## Selection of a crystal from crystals of three elements by its band gap

A crystal with a band gap of 1.2 eV, to within 0.2 eV, is to be found among 11 crystals of three elements. Each candidate is calculated in turn with HSE03 in VASP. The crystal structures had been relaxed with PBE before these calculations.

The candidates are listed below together with their known mean atomic mass.

| candidate | mean atomic mass (u) |
|---|---|
| Mg2SeS (P3m1) | 39.9 |
| Sc3AlN4 (Pm-3m) | 27.2 |
| BaCu2Se2 (I4/mmm) | 84.5 |
| Hg3TeS2 (I-4m2) | 132.2 |
| InBAs2 (P3m1) | 68.9 |
| SnPbO3 (Amm2) | 74.8 |
| GaAlN2 (R-3m) | 31.2 |
| KLiTe (P4/nmm) | 57.9 |
| TiSi3O8 (C2) | 21.7 |
| TaBiSe4 (Cmmm) | 117.6 |
| ZrTiO4 (P4/nbm) | 33.8 |

Among crystals of three elements, a higher mean atomic mass has mostly been found together with a smaller band gap in earlier results, and the selection was guided accordingly.

KLiTe is calculated first. A band gap of 3.0 eV is obtained.

Since the value is too high, a candidate with a higher mean atomic mass is chosen. BaCu2Se2 (84.5 u) gives 1.1 eV.

The target 1.2 eV is thereby met, so this crystal was taken as the one looked for.